# The band gap we want: a search through crystals that contain hafnium

I search 12 crystals that contain hafnium for a band gap of 2.816 eV, within 0.200 eV. Each candidate gets its own HSE06 calculation in VASP 6.6.1. We already have the volume per atom for every candidate from earlier calculations. They are:

```
candidate            volume per atom (Å³)
Hf3PbO8 (Immm)                     12.730
HfO2 (P4_2/nmc)                    10.857
Zr3HfO8 (I-42m)                    11.095
Hf3TiSe8 (P1)                      21.954
CaHfN2 (P4/nmm)                    15.611
La2MgHfO6 (R-3)                    12.954
SrHfO3 (I4/mcm)                    13.553
HfCd2Cu4SnS8 (Amm2)                21.485
Ba2HfSe4 (I4/mmm)                  30.964
Zr2HfTiS8 (C222)                   23.030
HfCdO3 (R-3)                       13.136
HfO2 (Pca2_1)                      10.939
```

Earlier results for crystals that contain hafnium show that those with a larger volume per atom mostly have a smaller band gap, and I use that to guide the choice.

The first candidate is HfCdO3, with a band gap of 4.576 eV. Too high, so I move to a larger volume per atom. CaHfN2 has 15.611 Å³ and comes out at 2.863 eV. That is within the tolerance, so this is the crystal the search was for.